For Ta2S5 (Cmmm), the pressure giving a lattice parameter c of 4.6742 Å within 0.0030 Å is located with PBEsol calculations in GPAW. Runs exist for 0, 1.5, 3 and 4.5 GPa and for no other setting.

A first run at 0 GPa gives 4.7260 Å. The value so far is too high. Since pressure usually shortens the lattice parameters, the next setting is 1.5 GPa, which gives 4.7086 Å. A straight line through the last two runs reaches the target at about 4.5 GPa. The nearest available setting, 4.5 GPa, gives 4.6759 Å. The target of 4.6742 Å is thus met within tolerance, after three runs.